Searching among crystals of space group P3m1 for a given minimum direct gap

Among 10 crystals of space group P3m1, we look for one whose minimum direct gap is 0.510 eV, allowing 0.090 eV. Each candidate's minimum direct gap is calculated in turn using MS2 in GPAW. The following table gives the mean nearest-neighbour distance of every candidate, as found in earlier calculations.

```
candidate,mean nearest-neighbour distance (Å)
Si5Ge,2.3592
Cd2TeS,2.6326
Cd2TeSe,2.6890
Al2GaSbP2,2.4168
Al2InAsP2,2.4297
ScAlN2,1.9412
AlGeP,2.3783
AlInAsP,2.4760
Ga2AsP,2.4032
Al3As2P,2.4135
```

For crystals of space group P3m1, earlier results indicate that the mean nearest-neighbour distance and the minimum direct gap mostly move in opposite directions, with a larger mean nearest-neighbour distance going with a smaller minimum direct gap. We let this guide the search.

The search starts with Al3As2P, for which the result is 2.838 eV. The result is too high, so we pick Cd2TeSe, which has a larger mean nearest-neighbour distance of 2.6890 Å. Its calculation gives 0.564 eV. We have therefore found the crystal in question and can stop here.